For NbO2 (I4_1/amd), which share of Nb replaced by W brings the density to 9.24 g/cm³, give or take 0.30 g/cm³? We find out by running LDA in VASP. Calculations can be done at 0, 25, 50, 75 and 100 % and at no other settings.

We start at 100 % and get 11.37 g/cm³.

We started at the edge of the range and landed too high. From here the search can only go one way, so we try 75 %. This gives 9.99 g/cm³.

From a linear estimate, the target should lie near 61 %. The closest setting available is 50 %, giving 8.64 g/cm³.

No setting works here. The settings 50 % and 75 % are neighbours, and the target 9.24 g/cm³ falls between their results without either being close enough. The best we can do is 50 %, at 8.64 g/cm³. Interpolating linearly, the target would be hit at about 61 %.